### Ta3Nb2Ru5 (P4/mmm) and biaxial strain in the (110) plane: a step-by-step search for a wanted volume per atom

This search asks which biaxial strain in the (110) plane gives Ta3Nb2Ru5 (P4/mmm) a volume per atom of 15.450 Å³, with a tolerance of 0.020 Å³. The answer comes from a series of calculations with PBEsol in VASP 6.6.1. Only -3, -2, -1 and 0 % are available as settings for the runs, and any answer must be chosen from among them.

To get started, we calculate at 0 % and obtain 15.522 Å³.

Since the result so far is too high and since stretching a crystal usually gives it more volume, the sensible next step is -1 %. Running it gives 15.405 Å³. Here the search ends without a match. The settings -1 % and 0 % sit next to each other, and the target 15.450 Å³ falls between their results, but both miss it by more than the tolerance allows. The nearest is -1 %, which gives 15.405 Å³, and drawing a straight line between the two results suggests the target would be met at about -0.6 %.